## Search over strain along [010] under uniaxial stress for a given volume per atom of Al2Ga2AsP3 (Amm2)

The aim of this series of runs is to find the strain along [010] under uniaxial stress at which the volume per atom of Al2Ga2AsP3 (Amm2) reaches 21.89 Å³, within 0.03 Å³. Each run is a GFN1-xTB calculation in tblite 0.8.0. Calculations in this data set can be run only at -2.4, -1.2, 0, +1.2 and +2.4 %, and no intermediate settings are available.

Starting at 0 %, the value obtained is 22.04 Å³.
The value so far was too high, and since stretching a crystal usually gives it more volume, the search moved to -1.2 %, which gave 21.90 Å³.
That result lies close enough to the target of 21.89 Å³, and no further runs were needed.